Question: which pressure gives MnCdTe2 (R3m) a lattice parameter c of 22.28 Å, to within 0.02 Å? Runs with UPET 0.3.1 at the PET-OMat-S level settle it. Runs are available only at 0, 0.5, 1 and 2 GPa.

A first calculation at 0.5 GPa yields 22.18 Å.

0 GPa is run next, because the value is too low and pressure usually shortens the lattice parameters. It gives 22.29 Å.

That matches 22.28 Å within tolerance, so the search stops here, after two runs.

Interpolation between the runs gives about 0.045 GPa for exactly 22.28 Å.